Which of 8 films with (100) faces has a maximum atomic spin moment of 1.57 μB, within 0.04 μB? The maximum atomic spin moment is calculated with optB86b-vdW in VASP 6.6.1, one candidate at a time. Before the property calculations, each structure was relaxed with PBEsol.

Table: density of states near the Fermi level of each candidate, from earlier calculations.

| candidate | crystal structure | film | DOS within 0.2 eV of the Fermi level (states/eV per atom) |
|---|---|---|---|
| Co4Pd3(100) | C2/m | 15.6 Å | 1.043 |
| MgMnGe(100) | P4/nmm | 9.6 Å | 0.695 |
| HfMnAl2Ge2(100) | – | 8 Å, Hf at the surface | 0.534 |
| MnCrAl2Ge2(100) | – | 8 Å, Cr at the surface | 0.551 |
| MnAlGe(100) | P4/nmm | 7.7 Å | 0.667 |
| TiVNiGe(100) | Pmn2_1 | 6.3 Å | 1.125 |
| Co3B(100) | Pnma | 7.6 Å | 1.020 |
| MnAl2FeGe2(100) | – | 8 Å, Fe at the surface | 0.629 |

Among films with (100) faces, a higher density of states near the Fermi level has mostly gone with a smaller maximum atomic spin moment in earlier results, and the search uses this. First run: Co4Pd3(100), giving 1.88 μB. Since that is too high, TiVNiGe(100), with a higher density of states near the Fermi level of 1.125 states/eV per atom, is next. Result: 1.56 μB. It meets the target 1.57 μB, and the search ends with this crystal.